## Searching among crystals of space group Imm2 that contain antimony for a chosen estimated Vickers hardness

This study searches among 10 crystals of space group Imm2 that contain antimony for one with an estimated Vickers hardness of 3.40 GPa, to within 0.08 GPa, calculating candidates one by one with PET-MAD-S 1.6 in UPET. Previous calculations supply the bulk modulus of all candidates, as shown in the table below.

```
candidate,bulk modulus (GPa)
Al3SbAsP,64
In3SbAsP,54
GaInBSb3,58
In5Sb3P2,50
Al3In2Sb5,47
GaIn4Sb5,44
Ga2InSb2As,50
AlGa6InSb6As2,50
In5SbAs2P2,56
Ga3SbAsP,62
```

The search is guided by a trend seen in earlier results for crystals of space group Imm2 that contain antimony, where a higher bulk modulus mostly comes with a higher estimated Vickers hardness. We begin with Al3In2Sb5, for which the calculation gives 3.64 GPa. Since the last result is too high, GaIn4Sb5 is chosen next for its lower bulk modulus of 44 GPa. The calculation gives 3.39 GPa. Its result matches the target of 3.40 GPa within the tolerance, so the search stops after two runs with this crystal.